One candidate at a time, the effective electron mass is calculated with r2SCAN+D3(BJ) in VASP 6.6.1 until one of 10 crystals that contain tellurium gives 0.44 mₑ within 0.01 mₑ.

Earlier calculations give the following band gap for the candidates.

| candidate | structure | band gap (eV) |
|---|---|---|
| Al8Te3Se3S2 | Pm | 1.256 |
| Bi4Te4SeS | P2/m | 0.565 |
| BiSbTeSe2 | P2/m | 0.704 |
| AsPTe3 | C2/m | 0.344 |
| P2Te2Se | R-3m | 0.325 |
| W4TeSe3S4 | Pm | 0.850 |
| CdTe | zinc blende | 1.210 |
| CrGeTe3 | R-3 | 0.542 |
| Bi2Sb2TeSe2S3 | Pm | 0.548 |
| Na4SrTe2F2 | P4/mmm | 0.899 |

Among crystals that contain tellurium, those with a larger band gap have mostly had a larger effective electron mass in earlier results. The choice follows this trend.

1. Run 1: BiSbTeSe2. Result 0.14 mₑ.
2. Since the value is below the target, Al8Te3Se3S2 follows, with its larger band gap of 1.256 eV. It gives 0.57 mₑ.
3. A smaller band gap should lower the result. Candidate Na4SrTe2F2 (0.899 eV) gives 0.45 mₑ.

The target was 0.44 mₑ, and this crystal meets it. Search stopped after three runs.